The task here is to find the pressure at which the volume per atom of Ge5C3 (Amm2) comes to 14.8 Å³, within 0.1 Å³. We answer it by calculation with PBE in VASP. We are restricted to the settings 0, 5, 10 and 15 GPa, since these are the only ones for which calculations can be run.

The search starts at 5 GPa, where the calculation gives 14.6 Å³.

It helps here to recall that pressure lowers the volume per atom. The value obtained so far is too low, so the next run uses 0 GPa, on the side this indicates, and yields 15.3 Å³.

The search ends without a setting that meets the tolerance. The neighbouring settings 0 GPa and 5 GPa give results on either side of 14.8 Å³, and of these 5 GPa comes closest, with 14.6 Å³. Interpolating linearly between them places the target at about 3.6 GPa.